Aim: to find the biaxial strain in the (001) plane at which the minimum optical phonon frequency of TaNbP2 (Imm2) reaches 144.1 cm⁻¹, within 0.8 cm⁻¹. Method: PBE calculations in GPAW. The protocol allows calculations at -1.6, -0.8, 0, +0.8 and +1.6 % and at no intermediate or further settings.

The first run is made at 0 % and gives 157.1 cm⁻¹. With the result above the target and only one point available, a probe at -1.6 % follows and yields 160.4 cm⁻¹. The result moved away from the target, so the direction is reversed and +0.8 % is tried, yielding 153.9 cm⁻¹. Right direction, insufficient step. Next run at +1.6 %: 144.1 cm⁻¹. This is within the tolerance, and the search ends.